Choosing the pressure that gives AlSb (zinc blende) a wanted mean nearest-neighbour distance

We look for the pressure at which AlSb (zinc blende) has a mean nearest-neighbour distance of 2.61 Å. A deviation of up to 0.01 Å is accepted. The calculations use PBEsol in Quantum ESPRESSO 7.5. We can run calculations at the following settings only: 0, 2, 4 and 6 GPa.

The first setting tried is 0 GPa. The calculation gives 2.67 Å.

The current value is too high. From physics, pressure usually brings the atoms closer together. The search therefore moves to 4 GPa. This run gives 2.61 Å. That meets the target of 2.61 Å. No further runs are needed.